### Search over share of Mg replaced by Sn for a target volume per atom in MgZnSeS (P3m1)

The aim is to find the share of Mg replaced by Sn for which MgZnSeS (P3m1) has a volume per atom of 23.352 Å³, with a tolerance of 0.300 Å³. Each run is a calculation with PBE in GPAW. Keep in mind that runs exist for 0, 33.3, 66.7 and 100 % only.

At 100 %, the first run gives 29.078 Å³. With the first run at the edge of the range and its value too high, there is just one direction left. We continue with 66.7 % and obtain 26.000 Å³. A straight line through the two latest points meets the target at roughly 38 %, so the next run is at the nearest available setting, 33.3 %. It yields 24.671 Å³. A linear estimate from the last two runs puts the target near 0 %. We use the closest available setting, 0 %, and get 23.354 Å³. This is within the tolerance, so the search stops here.